## Finding the thickness of a film with (001) faces at which Na3SbSe4 (I-43m) reaches a target ionisation energy

Goal: find the thickness of a film with (001) faces that gives Na3SbSe4 (I-43m) an ionisation energy of 5.956 eV, to within 0.020 eV. Method: PBEsol in the unnamed code. The available settings are 7.4, 11.1, 14.8 and 18.5 Å. No other values can be run.

The search begins at 14.8 Å, where the value is 5.649 eV.

Too low. With one point the direction is unclear. A second run at 7.4 Å gives 5.947 eV.

This meets the target of 5.956 eV. The search took two runs.